The defect formation energy of point defects in crystals that contain zinc and a search for a target value

There are 11 point defects in crystals that contain zinc to choose from, and the one wanted has a defect formation energy of -1.21 eV, to within 0.10 eV. Its defect formation energy is found by calculations with PET-OMAD-S in UPET 0.3.1, done for one candidate after another. The maximum shift of a host atom of each candidate is already known from earlier calculations and is listed in the table below.

```
candidate   crystal structure                                                     defect  max. shift of a host atom (Å)
ZnCuS2                  P-4m2                        Zn-on-Cu antisite, cell of 32 atoms                           0.07
ZnCdSeS                    Cm          Se-on-Cd antisite (site 1 of 3), cell of 36 atoms                           0.17
ZnCd3Te4                P-43m                        Cd-on-Zn antisite, cell of 32 atoms                           0.15
ZnHgTeS                  P3m1                               Te vacancy, cell of 35 atoms                           2.88
Zn2Cd4SeS5                 Cm                           H interstitial, cell of 25 atoms                           0.69
MgZn3Se2S2               P3m1                        Zn-on-Mg antisite, cell of 32 atoms                           0.09
MgZnCdO3                   Cm                          Zn interstitial, cell of 37 atoms                           0.37
Zn2GaCuS4               I-42m                        Ga-on-Cu antisite, cell of 32 atoms                           0.32
ZnS                       R3m                           S interstitial, cell of 31 atoms                           1.28
Zn4SiGeO8                 I-4                          Cu interstitial, cell of 29 atoms                           1.20
MgZn2CdS4                  Pm  S vacancy (next to 1 Cd, 2 Mg and 1 Zn), cell of 31 atoms                           0.76
```

For point defects in crystals that contain zinc, previous calculations suggest that a larger maximum shift of a host atom usually goes together with a higher defect formation energy. The search made use of this trend. The search starts with the Cu interstitial in Zn4SiGeO8, which gives 3.19 eV. Since the result is above the target, a crystal with a smaller maximum shift of a host atom is chosen next. This is the Zn-on-Cu antisite in ZnCuS2, whose maximum shift of a host atom is 0.07 Å, and it gives -1.21 eV. This is within the tolerance of the target, so this crystal is the one that was looked for.